Goal: find the share of Bi replaced by Sc at which the volume per atom of Bi2SeO2 (I4/mmm) reaches 15.0 Å³, within 0.2 Å³. Calculations with PBE in the unnamed plane-wave code answer this. Calculations are available at 0, 25, 50, 75 and 100 % and at no other settings.

Starting at 25 %: 18.3 Å³.

Too high. With one point the direction is unknown, so the next run is at 0 %, giving 19.1 Å³.

Reversing direction, the run at 75 % gives 16.2 Å³.

The last step went the right way but not far enough, so the next run is at 100 %, further on. It gives 15.0 Å³.

The run at 100 % gives 15.0 Å³, which meets the target. Total: four runs.